Which of the crystals that contain selenium has the wanted shear modulus

The question is which of 16 crystals that contain selenium has a shear modulus of 20.75 GPa, within 0.70 GPa. I calculated the shear modulus with PET-MAD-S 1.6+D3(BJ) in UPET, one candidate at a time.

For each candidate, the volume per atom is already available from earlier calculations:

```
candidate      structure  volume per atom (Å³)
Ga2CuAgTe3Se          Pc                  27.2
In4Se3S               Pm                  25.9
BeCdSeS              R3m                  20.7
ScBiTeSe2            R3m                  27.9
AlGa2Tl3Se3S3         Cm                  25.7
Mo4TeSe4S3            Cm                  20.2
ZnSe                 R3m                  22.4
Zn2Cd3HgSe6         P3m1                  26.4
Sb8Te3Se2S7           Pm                  27.7
ZrSnSe3S              Cm                  25.4
MgZnSe2            P-6m2                  23.0
Mo4TeSe2S5            Pm                  19.5
In4SeS3             P3m1                  27.1
Bi2Sb2TeSe3S2         Pm                  28.0
Mg4TeSeS2             Pm                  25.6
Hg3SeS2             P3m1                  26.8
```

Looking at earlier results for crystals that contain selenium, those with a larger volume per atom tend to have a lower shear modulus. I used that to pick candidates.

The first calculation is for Ga2CuAgTe3Se. It gives 18.17 GPa.

That's below the target. Next is In4Se3S, whose volume per atom is smaller at 25.9 Å³, and it gives 20.83 GPa.

This one meets the target of 20.75 GPa, so the search ends here after two runs.